The question is at which pressure the lattice parameter a of Fe2SeS (P-6m2) reaches 3.315 Å, within 0.002 Å. Calculations with LDA in the unnamed code are used to answer it. The accessible settings are limited to 0, 2, 4 and 6 GPa, and the answer is therefore confined to these values.

At 0 GPa, the result was 3.338 Å.
It is known that pressure usually shortens the lattice parameters. As the present value is too high, the search moved to 2 GPa, which gave 3.327 Å.
According to a linear estimate based on the last two runs, the target lies at about 4.2 GPa. The nearest possible setting is 4 GPa, and it gave 3.316 Å.
The target is thus met within the tolerance, and the search concludes.